The question is which pressure gives Ba2Hf2SO5 (Pmmm) a lattice parameter c of 8.20 Å, within 0.01 Å. Runs at several settings with PBE in VASP 6.6.1 answer it. For reference, the available settings are 0, 3, 6, 9 and 12 GPa, and no others.

A first run is made at 0 GPa. The result is 8.39 Å. A value that is too high calls for a change of setting, and pressure usually shortens the lattice parameters. The next choice is 6 GPa, with a result of 8.29 Å. The last two points define a straight line that meets the target at about 11.4 GPa. At 12 GPa, the closest available setting, the value is 8.20 Å. The result meets the target within the tolerance, which ends the search after three runs.